A crystal with a set density of states near the Fermi level, chosen from films that contain rhodium

Among 10 films that contain rhodium, the aim is to find a crystal with a density of states near the Fermi level of 0.839 states/eV per atom, within 0.020 states/eV per atom. The calculations use PBE in VASP and treat one candidate at a time. Values of the mean nearest-neighbour distance for all candidates come from earlier calculations and are shown here.

| candidate | crystal structure | film | mean nearest-neighbour distance (Å) |
|---|---|---|---|
| FeRh2Sb(100) | I4/mmm | 8.1 Å | 2.6423 |
| Al5Co2Rh3(100) | C2/m | 18.0 Å | 2.4903 |
| Pt2Rh(0001) | CdI2 type | 20.4 Å | 2.7413 |
| Fe2CoRh(001) | Cmcm | 4.1 Å | 2.4094 |
| AlFeRh2(110) | – | 8 Å, Fe at the surface | 2.5544 |
| Rh3SiGe2(001) | – | 10 Å, Si at the surface | 2.4088 |
| Rh3Ge2As(001) | – | 10 Å, As at the surface | 2.4750 |
| PtRhO4(010) | Cmmm | 12.9 Å | 1.9813 |
| Rh3Ge2Sb(001) | – | 10 Å, Sb at the surface | 2.4989 |
| Zr2Fe3Rh5(110) | – | 11 Å, Zr at the surface | 2.5994 |

Earlier results for films that contain rhodium show that those with a larger mean nearest-neighbour distance mostly have a higher density of states near the Fermi level. This guides the choice of the next candidate. The first result is that of Al5Co2Rh3(100): 0.400 states/eV per atom. This is too low, so a crystal with a larger mean nearest-neighbour distance is next: FeRh2Sb(100), whose mean nearest-neighbour distance is 2.6423 Å. It gives 0.828 states/eV per atom. This matches the target of 0.839 states/eV per atom, so the search stops with this crystal.